The aim is to find, among 8 crystals that contain lithium, one with a band gap of 0.9 eV (tolerance 0.1 eV). Each candidate is calculated in turn with MS2 in VASP.

Earlier calculations give the formation energy of each candidate:

```
candidate          formation energy (eV/atom)
Li2TaSbO6 (P4/m)                       −2.225
LiTa2AgO6 (R3)                         −2.420
Li2PbBiSb (P4mm)                       −0.094
LiIn2Ru (Heusler)                      −0.198
LiZn (P4/mmm)                          −0.099
LiNbS3 (R3c)                           −0.943
KLiNb2O6 (R32)                         −2.626
Li2TaAsO6 (P4/m)                       −2.092
```

Following earlier results for crystals that contain lithium, in which a higher formation energy mostly came with a smaller band gap, the choice is made accordingly. The first candidate is LiZn, with a band gap of 0.0 eV. Too low. Next is LiNbS3, with the lower formation energy of −0.943 eV/atom, giving 0.9 eV. At 0.9 eV, LiNbS3 satisfies the target of 0.9 eV after two runs.